Which of 12 crystals that contain arsenic has a volume per atom of 10.5 Å³, within 0.6 Å³? We calculate the volume per atom one candidate at a time with PBEsol in the unnamed code.

We start from the known mean atomic mass of all candidates:

| candidate | structure | mean atomic mass (u) |
|---|---|---|
| Al5Ga3As4N4 | Cm | 44 |
| Mg3Cu3As4 | P-43m | 56 |
| AlIn3AsP3 | Cm | 67 |
| GePbAsP | Cm | 96 |
| Al6Sb3As2P | P31m | 59 |
| Al6Ag2As3PTe4 | Fmm2 | 71 |
| AlGaIn2As4 | Pm | 78 |
| AlGa2InAsP3 | Cm | 56 |
| NiAsO4 | I4_1md | 33 |
| Ga3AsN2 | Cmc2_1 | 52 |
| Ga2In2Bi2SbAs | R3m | 123 |
| Ga3AsP2 | P-4m2 | 58 |

For crystals that contain arsenic, earlier results link a higher mean atomic mass mostly to a larger volume per atom. We pick candidates with this in mind.

1. First we compute AlIn3AsP3 and find a volume per atom of 24.6 Å³.
2. That is too high, so we take a crystal with a lower mean atomic mass: NiAsO4, with 33 u. It gives 9.2 Å³.
3. Fitting a straight line to the last two results places the target at a mean atomic mass of about 36 u. Al5Ga3As4N4, at 44 u, is the closest of those left, and its result is 16.5 Å³.

The search uses three runs in total. Its results and its guiding rule narrow the mean atomic mass down to the range between 33 u and 44 u. The list of untried candidates contains nothing in that range, so we end the search with NiAsO4 as the closest case, at 9.2 Å³.